Screening crystals that contain molybdenum by basal-plane phonon-limited resistivity at 300 K

Which of 15 crystals that contain molybdenum has a basal-plane phonon-limited resistivity at 300 K of 23 μΩ cm, within 2 μΩ cm? To find out, I calculated the basal-plane phonon-limited resistivity at 300 K of the candidates one at a time with PBEsol in the unnamed code.

The following table gives the Drude plasma energy of the candidates, taken from earlier calculations.

| candidate | structure | Drude plasma energy (eV) |
|---|---|---|
| WMo | P4/nmm | 7.6 |
| TaW2Mo3 | P4/mmm | 7.3 |
| ZrMoN2 | P-6m2 | 3.4 |
| Ti3Ru2Mo | P4/mmm | 5.6 |
| Mo2Si3Ge | P4mm | 2.3 |
| Ti2RuMo | P4/mmm | 6.7 |
| TaMo | P4/mmm | 6.9 |
| HfVMoC2 | R3m | 3.8 |
| TiTa2Mo3 | P4/mmm | 7.6 |
| TiMo2CN2 | P-6m2 | 2.8 |
| TiTaMo | P3m1 | 5.0 |
| Ti3Mo2 | R-3m | 4.3 |
| TaWMoN3 | P3m1 | 5.6 |
| WMoC | R3m | 6.2 |
| V3Mo2 | R-3m | 5.8 |

Earlier results for crystals that contain molybdenum show that those with a higher Drude plasma energy mostly have a lower basal-plane phonon-limited resistivity at 300 K. I used this to guide the choice of candidates. The first calculation, for TaW2Mo3, gave 4 μΩ cm. To bring the value up, the next crystal needed a lower Drude plasma energy. I took V3Mo2, with 5.8 eV, and the result was 12 μΩ cm. A linear estimate from the last two results gives a Drude plasma energy of about 3.7 eV. The closest remaining candidate is HfVMoC2, with 3.8 eV, which gave 22 μΩ cm. This crystal is therefore the one sought, found after three runs.